This search addresses the strain along [110] under uniaxial stress at which Ge (diamond) attains a mean nearest-neighbour distance of 2.4520 Å (tolerance 0.0005 Å), using VASP 6.6.1 at the PBEsol level. Only the settings -1, -0.5, 0, +0.5 and +1 % were accessible to the calculations.

An initial run at 0 % yields 2.4563 Å. The current value was too high. Given that stretching a crystal usually moves its atoms apart, a run at −1 % was carried out, and 2.4478 Å was found. A straight line through the last two runs reaches the target at about −0.51 %. The nearest available setting, −0.5 %, gives 2.4521 Å. The result falls within the tolerance, and the search was terminated at this point.